Finding a target effective hole mass among crystals that contain antimony

Among 8 crystals that contain antimony, one with an effective hole mass of 2.00 mₑ, within 0.02 mₑ, is sought. Calculations use RPBE in GPAW 26.7.0, for one candidate at a time. A separate relaxation with PBEsol gave the crystal structures used here.

Earlier calculations provide the band gap for each candidate, as listed in the table.

```
candidate       structure  band gap (eV)
Al5Ga2InSb2As6         Pm            0.7
ScGaSb2              P3m1            0.5
Al3InSb2As2            Pm            0.7
InAlSb2              P3m1            0.6
Al6Sb5As               Pm            0.8
TaSbO5               Amm2            1.4
Au6SbAsS6              R3            1.3
Au3SbS3               R3c            1.0
```

Earlier work on crystals that contain antimony shows a trend. A larger band gap mostly comes with a larger effective hole mass. The next candidate is chosen with this in mind.

First comes Al5Ga2InSb2As6. Its result is 0.30 mₑ.

This lies below the target. We therefore try Au6SbAsS6, whose band gap is larger, at 1.3 eV. Its result is 0.70 mₑ.

The result is too low. We turn to a larger band gap and choose TaSbO5 (1.4 eV). It yields 2.01 mₑ.

This is the crystal that was sought.